Out of 11 crystals of space group Immm, we want the one with a density of states near the Fermi level of 1.011 states/eV per atom, within 0.030 states/eV per atom. Calculations use PBEsol in Quantum ESPRESSO and treat one candidate at a time. Keep in mind that the geometries come from a PBE relaxation carried out beforehand. The mean atomic mass is already known for every candidate and is listed below.

```
candidate	mean atomic mass (u)
TiAl2	33.94
Al6Co	31.55
Sr2CuO3	47.80
Na2CuO2	28.30
RhRu2	101.68
GaSb	95.74
Nb2MoN3	53.96
IrRu2	131.45
ZrNb2N3	53.18
HfTi2CN2	52.37
Al2Ni	37.55
```

Previous results for crystals of space group Immm indicate that the density of states near the Fermi level is mostly higher when the mean atomic mass is higher. That helps us choose among the candidates.

The first candidate is ZrNb2N3, and its density of states near the Fermi level comes out as 0.387 states/eV per atom. With the value too low, the next choice is IrRu2, which has a higher mean atomic mass of 131.45 u and gives 1.000 states/eV per atom. This is the crystal that meets the target of 1.011 states/eV per atom, so the search is complete.